# Matching a set longitudinal speed of sound among crystals of three elements

This search goes through 12 crystals of three elements, one at a time, until one shows a longitudinal speed of sound of 6.652 km/s within 0.200 km/s. Method: PET-MAD-S 1.6 in UPET.

The candidates, with mean nearest-neighbour distance as known from earlier calculations:

| candidate | mean nearest-neighbour distance (Å) |
|---|---|
| Hg5SeS4 (R3m) | 2.581 |
| HgPbBi2 (P3m1) | 2.940 |
| BaAl4Si3 (P4/mmm) | 2.666 |
| V2GaC (R-3m) | 2.187 |
| Ti3W2Si3 (P6_3/mcm) | 2.540 |
| Sc2AlRu3 (P-3m1) | 2.654 |
| Ga2InP3 (P3m1) | 2.387 |
| Si4SnC5 (P3m1) | 1.902 |
| AuSbTe2 (R3m) | 2.888 |
| GeSn2Sb (Cm) | 2.811 |
| TaNbMo3 (Cm) | 2.748 |
| TaAlRu2 (Heusler) | 2.663 |

Earlier results for crystals of three elements show that those with a larger mean nearest-neighbour distance mostly have a lower longitudinal speed of sound. This guides the choice.

First candidate: HgPbBi2, with a longitudinal speed of sound of 2.243 km/s. That is below the target, so the next candidate should have a smaller mean nearest-neighbour distance: Ga2InP3, whose mean nearest-neighbour distance is 2.387 Å. It gives 5.421 km/s. A straight line through the last two results puts the target at a mean nearest-neighbour distance of about 2.173 Å. Of those left, V2GaC comes nearest (2.187 Å) and gives 6.689 km/s. This is the crystal sought, and the search ends.